Finding a target maximum zone-centre phonon frequency without LO shift among crystals of two elements

The task is to find a crystal with a maximum zone-centre phonon frequency without LO shift of 296.44 cm⁻¹, within 20.00 cm⁻¹. There are 11 crystals of two elements to choose from. We calculate them one by one with AM05 in VASP. The table shows the bulk modulus for each candidate. These values come from earlier calculations.

| candidate | structure | bulk modulus (GPa) |
|---|---|---|
| TiN | rock salt | 303.21 |
| TaC | rock salt | 349.60 |
| NaBr | rock salt | 18.98 |
| In2Ir | P4/mmm | 111.94 |
| AlIr | CsCl type | 250.92 |
| SnS | rock salt | 60.26 |
| Mg2Ge | antifluorite | 52.36 |
| CdTe | zinc blende | 38.72 |
| HfC | rock salt | 256.03 |
| Co3Pt | Cu3Au type | 236.64 |
| ZrN | rock salt | 269.65 |

Among crystals of two elements, a higher bulk modulus mostly goes with a higher maximum zone-centre phonon frequency without LO shift. Earlier results show this. It guides our choice.

1. The search begins with NaBr, which gives 125.11 cm⁻¹.
2. This lies below the target. So we move to a higher bulk modulus. SnS has 60.26 GPa and gives 37.87 cm⁻¹.
3. The rule of thumb did not work for SnS. Its result lies further from the target. The bulk modulus is only part of the story. We go on. AlIr follows, as its bulk modulus of 250.92 GPa is higher and the last result was too low. The result is 300.00 cm⁻¹.

This is the crystal we want. It took three runs to find it.